# Determination of the strain along [100] under uniaxial stress that gives TiNb4CN4 (C2/m) a specified density

The search concerns TiNb4CN4 (C2/m) and asks which strain along [100] under uniaxial stress brings its density to 7.613 g/cm³, within 0.004 g/cm³. The answer is obtained from r2SCAN calculations in VASP. Calculations are available only at 0, +1, +2 and +3 %.

The search begins at +3 %, where the result is 7.534 g/cm³.

Because stretching a crystal usually lowers its density, a value that is too low points to +1 % as the next setting. This run gives 7.587 g/cm³.

A straight line through the last two runs reaches the target at about 0.0 %. The nearest available setting lies at 0 %, where the result is 7.614 g/cm³.

This is within the tolerance of the target, and the search ends here.